For TiVO4 (I4_1md), the question was at which strain along [100] under uniaxial stress its volume per atom would equal 10.22 Å³, within 0.01 Å³. It was answered with r2SCAN calculations run in VASP 6.6.1. The calculations could be set up only at the following settings: -1, 0, +1 and +2 %.

A first run was made at −1 %, giving 10.11 Å³.

The last value was too low. The next setting, +1 %, was taken from the side indicated by the fact that stretching a crystal usually gives it more volume, and the run gave 10.22 Å³.

That value was close enough to 10.22 Å³, and the search stopped there, having taken two runs.